Calculations with PBEsol in Quantum ESPRESSO were used to find the biaxial strain in the (0001) plane at which Mg2Zn3O5 (R3m) attains a mean nearest-neighbour distance of 1.980 Å, within 0.001 Å. Calculations can be performed only at the following settings: 0, +0.8, +1.6 and +2.4 %.

The calculation at 0 %, the first of the series, gave 1.971 Å. Because stretching a crystal usually moves its atoms apart, a value that is too low indicates on which side the next setting should lie. Accordingly, +0.8 % was tried, with a result of 1.976 Å. A linear estimate from the last two runs places the target near +1.44 %. The run was made at +1.6 %, the closest setting available, and gave 1.979 Å. The target of 1.980 Å was thus met within the tolerance, and no further runs were made.